# Strain along [001] under uniaxial stress and the band gap of As2Se3S11 (P-1)

The runs below seek the strain along [001] under uniaxial stress at which As2Se3S11 (P-1) has a band gap of 0.755 eV, within 0.006 eV. All of them were carried out with PBE+D3(BJ) in VASP. The settings available for runs are -1.6, -0.8, 0, +0.8 and +1.6 %, and each run uses exactly one of them.

The initial run is made at 0 % and gives 0.815 eV.

This is too high, and a single run does not show which way to move, so a second run is made at −1.6 %, which gives 0.752 eV.

The value of 0.752 eV obtained at −1.6 % meets the target, so the search stops here after two runs.